### Screening crystals of space group Fm-3m for a set value of elastic constant C12

The goal is a crystal with an elastic constant C12 of 98.4 GPa, within 6.0 GPa, from among 11 crystals of space group Fm-3m. Each candidate is computed separately using PBE in VASP 6.6.1. Earlier calculations provide the following volume per atom for the candidates.

```
candidate,volume per atom (Å³)
Fe3Sn,13.6
Cs2NaCrF6,17.2
Cs2PtI6,45.3
Ba2ZrNbO6,14.5
Ba2LuNbO6,15.0
Sr2TiSnO6,13.1
Fe3Ge,11.7
Sr2MgBiO6,14.1
Fe3Si,11.0
Ca2RuH6,10.4
Cs2NaLaCl6,34.6
```

For crystals of space group Fm-3m, earlier results indicate that the elastic constant C12 is mostly lower where the volume per atom is larger. This serves as a guide.

For the first candidate, Ba2ZrNbO6, the calculated elastic constant C12 is 87.3 GPa. This is too low, so a crystal with a smaller volume per atom is next: Sr2TiSnO6, with 13.1 Å³. It gives 89.8 GPa. The value lies below the target. Next comes Fe3Ge, which has a smaller volume per atom, namely 11.7 Å³, and gives 162.8 GPa. The search ends without a match. From the results so far and the rule guiding the search, the wanted crystal should have a volume per atom between 11.7 Å³ and 13.1 Å³. None of the untried candidates falls in that interval. The closest result was that of Sr2TiSnO6, at 89.8 GPa.